To determine which of 12 crystals of space group R3 has a band gap of 1.77 eV (tolerance 0.20 eV), successive SCAN calculations were performed in VASP, one candidate at a time. The structures were not relaxed in this step but had already been optimised with PBE. The mean atomic mass, which is already known for every candidate, is listed below.

| candidate | mean atomic mass (u) |
|---|---|
| Co3PtSi4 | 60.5 |
| ScAl2InO6 | 31.0 |
| MgZnGe2O6 | 33.1 |
| AlFeBi2O6 | 59.7 |
| La2ScInO6 | 53.4 |
| LaFeBi2O6 | 70.9 |
| Co8Si3Ge5 | 57.4 |
| NaLiTaNbO6 | 40.0 |
| CrAl3O6 | 22.9 |
| ScGaBi2O6 | 62.9 |
| Mg2SiSnO6 | 29.1 |
| AlGaIn2O6 | 42.2 |

In previous work on crystals of space group R3, crystals with a higher mean atomic mass were found for the most part to have a smaller band gap. This observation informed the order in which candidates were examined.

1. For the first candidate, La2ScInO6, the calculation gave 4.51 eV.
2. The result lies above the target. The next candidate, LaFeBi2O6, has a higher mean atomic mass (70.9 u) and gave 1.89 eV.

This crystal thus satisfies the target of 1.77 eV and concludes the search.